A search of crystals that contain nitrogen by band gap

There are 10 crystals that contain nitrogen to choose from. The target is a band gap of 3.59 eV, with a tolerance of 0.07 eV. The candidates are calculated one after another with LDA in Quantum ESPRESSO 7.5. The structures used here come from an earlier relaxation with PBEsol.

Each candidate has a known mean atomic mass. These values are given below.

<table>
<tr><th>candidate</th><th>structure</th><th>mean atomic mass (u)</th></tr>
<tr><td>YAlIn2N4</td><td>P3m1</td><td>50.2</td></tr>
<tr><td>MoSbN</td><td>P4/nmm</td><td>77.2</td></tr>
<tr><td>Sc3Al2InN6</td><td>P3m1</td><td>32.3</td></tr>
<tr><td>Al2InN3</td><td>Cm</td><td>35.1</td></tr>
<tr><td>Hf2V2N3</td><td>R3m</td><td>71.6</td></tr>
<tr><td>NbMoN2</td><td>P-3m1</td><td>54.2</td></tr>
<tr><td>ScAl2In3N6</td><td>P31m</td><td>44.0</td></tr>
<tr><td>HfN</td><td>rock salt</td><td>96.2</td></tr>
<tr><td>RbN3</td><td>P4/mmm</td><td>31.9</td></tr>
<tr><td>Hf2Ti3N5</td><td>Immm</td><td>57.1</td></tr>
</table>

We use a trend to guide the search. For crystals that contain nitrogen, earlier results link a higher mean atomic mass to a smaller band gap in most cases.

The search begins with YAlIn2N4. Its band gap is 0.85 eV. This result is too low. So the next candidate should have a lower mean atomic mass. I chose RbN3, with a mean atomic mass of 31.9 u. It gives 3.59 eV. The result lies within the tolerance. This crystal is the answer, found after two runs.